The aim was to find the biaxial strain in the (100) plane for which HfTi3O8 (C222) has a volume per atom of 12.106 Å³, to a tolerance of 0.030 Å³. Calculations were carried out with PBEsol in VASP. Runs are available at -3, -1.5, 0, +1.5 and +3 % and at no other settings.

An initial calculation at 0 % returned 11.957 Å³.
It is known that stretching a crystal usually gives it more volume. With the current value too low, the search moved to +3 %, where the result was 12.254 Å³.
From a linear estimate through the last two runs, the target should be reached at roughly +1.5 %. At +1.5 %, the closest accessible setting, the value was 12.109 Å³.
With this value inside the tolerance, the search was concluded.